### Finding the shear strain between [11-20] and [1-100] that brings Al2GaB3N6 (P3m1) to a chosen minimum direct gap

To find where the minimum direct gap of Al2GaB3N6 (P3m1) comes to 3.445 eV, within 0.010 eV, we vary the shear strain between [11-20] and [1-100] and calculate each setting with PBEsol in the unnamed code. We can compute the crystal only at 0, +1.5, +3 and +4.5 %.

A first calculation at 0 % yields 3.580 eV. The search starts at an extreme setting, and the value there is too high. That leaves only one direction to go. Setting +1.5 % comes next and yields 3.516 eV.

Drawing a straight line through the two latest points puts the target near +3.2 %. At +3 %, the nearest setting we can use, the value is 3.449 eV. That is within the tolerance, so the search stops here.